# Search for a specified effective electron mass among crystals of space group P-3m1

The objective is to find, among 11 crystals of space group P-3m1, a crystal whose effective electron mass is 0.137 mₑ within 0.008 mₑ. Each candidate is calculated separately with vdW-DF-C09 in SIESTA 5.4.2. The candidates and their band gap, as obtained in earlier calculations, are listed in the table below.

```
candidate    band gap (eV)
Al2GaInO6              2.5
MgPb2TeSe2             0.5
Sc2GeSb2Se7            0.5
Sc2GaInO6              2.0
Y2GaInO6               1.1
Ag2PbS2                0.3
Lu2GaInO6              1.0
Mg3P2                  1.2
Cs3Sn2PbBr9            0.5
Sc2Zn2S5               1.2
Cs3SnPb2Br9            0.9
```

Within crystals of space group P-3m1, earlier results show a larger effective electron mass for most of those with a larger band gap. This serves as a guide in choosing among the candidates.

The first candidate is Lu2GaInO6, whose effective electron mass comes out as 0.210 mₑ. Since the result exceeds the target, the next candidate should have a smaller band gap. This is Sc2GeSb2Se7 (0.5 eV), which gives 0.310 mₑ. The calculation for Sc2GeSb2Se7 runs against the rule of thumb, moving the result away from the target. Other influences besides the band gap must be present. The search continues. To lower the result, the next crystal has a smaller band gap: Ag2PbS2, at 0.3 eV. Its calculation gives 0.141 mₑ. The search is therefore complete, with this crystal as the result after three runs.